The question addressed here is which of 8 crystals of space group P3_221 has a mean nearest-neighbour distance of 1.937 Å, within 0.040 Å. The mean nearest-neighbour distance is calculated for one candidate at a time with MACE-MPA-0 in MACE 0.3.16. The table below gives the mean atomic mass, known in advance, for every candidate.

| candidate | mean atomic mass (u) |
|---|---|
| HfO2 | 70.16 |
| AlNO4 | 17.50 |
| HgTe | 164.09 |
| GeO2 | 34.88 |
| CO2 | 14.67 |
| AlBiO4 | 49.99 |
| HgSe | 139.78 |
| SiO2 | 20.03 |

In crystals of space group P3_221, a higher mean atomic mass has usually been associated with a larger mean nearest-neighbour distance. This observation, limited to crystals of space group P3_221, guides the order in which candidates are examined.

The first calculation concerns HgTe and yields a mean nearest-neighbour distance of 2.753 Å. Because this value is above the target, the next calculation concerns HfO2, whose mean atomic mass is lower, at 70.16 u. It returns 1.958 Å. The value lies within the tolerance of the target, and the crystal sought has been identified after two runs.